**Using the pressure to reach a target maximum atomic spin moment for Ga2FeTe4 (P-42m)**

Suppose we need the maximum atomic spin moment of Ga2FeTe4 (P-42m) to be 3.26 μB, to within 0.01 μB. At which pressure does that happen? Calculations with r2SCAN+rVV10 in VASP can tell us. Before these calculations, the crystal structures had been relaxed with PBE. You cannot pick any value you like here. Runs are possible at 0, 1.5, 3 and 6 GPa, and at no other settings.

As a first run, we take 1.5 GPa. This gives 3.29 μB. This value is above the target, and one point alone does not show the direction to move. A second run at 6 GPa gives 3.20 μB. A straight line through the last two runs reaches the target at about 3.0 GPa. The nearest available setting is 3 GPa, which gives 3.26 μB. We are now within the tolerance, which ends the search after three runs.